### The share of Si replaced by Sn that gives Si (diamond) a chosen Debye temperature

For Si (diamond), the Debye temperature depends on share of Si replaced by Sn. The aim is a value of 553.0 K, within 20.0 K. The calculations are done with MACE-MPA-0 in MACE. The settings at which a calculation may be performed are restricted to 0, 12.5, 50, 75 and 100 %.

A first calculation at 12.5 % gives 433.1 K.

This is too low. One run does not show which way to go. So the second run is at 0 %. It gives 561.7 K.

The target is 553.0 K, and this is within the tolerance. We stop here.

Exactly 553.0 K lies at about 0.8 %. This follows from interpolating between the runs.